Question: which of 9 crystals of two elements has a minimum direct gap of 0.46 eV, within 0.10 eV? The minimum direct gap is calculated with PBEsol+D3 in SIESTA, one candidate at a time. Structures: relaxed first with PBE, a separate method.

The mean atomic mass of each candidate is already known:

```
candidate    structure  mean atomic mass (u)
SiO2        P2_12_12_1                  20.0
ZnO           wurtzite                  40.7
SnO2              Pa-3                  50.2
Si3N4             P31c                  20.0
Si3N4            I-43d                  20.0
Si3N4           P6_3/m                  20.0
Si3N4            Fd-3m                  20.0
SiC        zinc blende                  20.0
ZnS             P6_3mc                  48.7
```

Among crystals of two elements, earlier results link the two properties. When the mean atomic mass is higher, the minimum direct gap is mostly smaller. The choice follows this.

1. For ZnS, the first candidate, the calculation gives 2.20 eV.
2. Since the result is too high, the next candidate has a higher mean atomic mass. This is SnO2, with 50.2 u. Its result: 0.49 eV.

The result is within the tolerance. The search ends with this crystal.